### Finding the share of Pb replaced by Mg at which PbS (rock salt) reaches a chosen shear modulus

Calculations with PET-OMAD-S in UPET are used to find out which share of Pb replaced by Mg brings the shear modulus of PbS (rock salt) to 54.73 GPa, to within 1.00 GPa. No settings other than 0, 25, 75 and 100 % can be used in the calculations.

A first run is made at 75 %, and it gives 40.89 GPa. So far the value is too low, and one run cannot tell which way to go. The second run, at 100 %, gives 54.18 GPa. The result is within the tolerance, so the search is complete after two runs.